The question here concerns NaInGeS4 (P6_3): for what pressure is its density equal to 3.04 g/cm³, within 0.04 g/cm³? I address it with PBE, as implemented in VASP. Calculations are available only at the following settings: 0, 2, 4 and 8 GPa.

The first run, at 0 GPa, gives 2.63 g/cm³. The value so far is too low. Since pressure raises the density, I move to 2 GPa, which gives 2.86 g/cm³. A straight line through the last two runs reaches the target at about 3.6 GPa. The nearest available setting is 4 GPa, and there I obtain 3.05 g/cm³. That is close enough to 3.04 g/cm³, and the search is complete.